# Finding the crystal among crystals of three elements with the wanted elastic constant C11

Among 9 crystals of three elements, we are looking for an elastic constant C11 of 278 GPa, within 9 GPa, calculating one candidate after another with MACE-MPA-0 in MACE 0.3.16. The table below collects the volume per atom of each candidate, taken from earlier calculations.

| candidate | structure | volume per atom (Å³) |
|---|---|---|
| Zn3PbS4 | P3m1 | 23.248 |
| Mg5Te4Se | R3m | 32.732 |
| MgBe3O4 | I-42m | 8.192 |
| Al2CoB6 | R-3m | 8.106 |
| Mn3GaC | Pm-3m | 11.548 |
| YZr2Ti | P3m1 | 23.604 |
| MnNi6Pd5 | P4/mmm | 13.089 |
| GePbC | P3m1 | 19.819 |
| CsTe2Se6 | R-3m | 36.037 |

Previous calculations on crystals of three elements show a pattern: where the volume per atom is larger, the elastic constant C11 is mostly lower. This steers our choice.

1. The search opens with GePbC. Its elastic constant C11 is 95 GPa.
2. The result is below the target, so the next pick has a smaller volume per atom. That is Al2CoB6, with 8.106 Å³, and it gives 429 GPa.
3. Going by a linear estimate from the last two results, the target lies at a volume per atom of about 13.401 Å³. The best match left is MnNi6Pd5 at 13.089 Å³, giving 251 GPa.
4. A straight line through the last two results puts the target at a volume per atom of about 12.333 Å³. Of the candidates left, Mn3GaC comes closest, with 11.548 Å³, and it gives 287 GPa.

With that, we have found the crystal we wanted, and no further candidates need checking.